This section searches 12 crystals that contain bismuth for a crystal with an elastic constant C44 of 58.87 GPa, allowing a deviation of 3.00 GPa. Calculations with MACE-MPA-0+D3(BJ) in MACE are carried out for one candidate after another. Values of the formation energy for the candidates are known from earlier calculations and are collected below.

<table>
<tr><th>candidate</th><th>structure</th><th>formation energy (eV/atom)</th></tr>
<tr><td>BiPTe2</td><td>P3m1</td><td>0.020</td></tr>
<tr><td>LaScAlBiO6</td><td>R3</td><td>-3.056</td></tr>
<tr><td>LaGaBi2O6</td><td>R3</td><td>-2.088</td></tr>
<tr><td>AlInBi2</td><td>F-43m</td><td>0.139</td></tr>
<tr><td>BiSbI3Cl3</td><td>P3</td><td>-0.937</td></tr>
<tr><td>TiPbBi2O6</td><td>R3</td><td>-1.896</td></tr>
<tr><td>Bi4As2Se3</td><td>P-3m1</td><td>-0.228</td></tr>
<tr><td>Ga2InBiO6</td><td>R3</td><td>-1.813</td></tr>
<tr><td>LaAl2BiO6</td><td>P-3m1</td><td>-2.732</td></tr>
<tr><td>Si4BiSb3O14</td><td>R-3m</td><td>-2.085</td></tr>
<tr><td>BiAsTe2S</td><td>R3m</td><td>-0.176</td></tr>
<tr><td>Bi2Se3</td><td>R-3m</td><td>-0.450</td></tr>
</table>

In earlier results for crystals that contain bismuth, those with a higher formation energy mostly had a lower elastic constant C44. The search relies on this trend when choosing candidates.

1. The first candidate is Bi4As2Se3, whose elastic constant C44 comes out as 23.55 GPa.
2. Since the result is below the target, a crystal with a lower formation energy is chosen next. This is Ga2InBiO6, whose formation energy is -1.813 eV/atom, and its result is 57.27 GPa.

That result is within the tolerance, so this is the crystal that was sought.